We want to know the biaxial strain in the (100) plane for which the density of GaInSe2 (I4/mcm) comes to 5.470 g/cm³ within 0.010 g/cm³. Calculations with r2SCAN, carried out in GPAW, will tell us. For this task, the runs have been set up at -4.5, -3, -1.5 and 0 % and at no other settings.

At -3 %, where we start, the calculation gives 5.674 g/cm³. Since the value is too high and stretching a crystal usually lowers its density, there is no need to test settings on the other side. The next run, at 0 %, produces 5.475 g/cm³. This result is within the tolerance, which completes the search.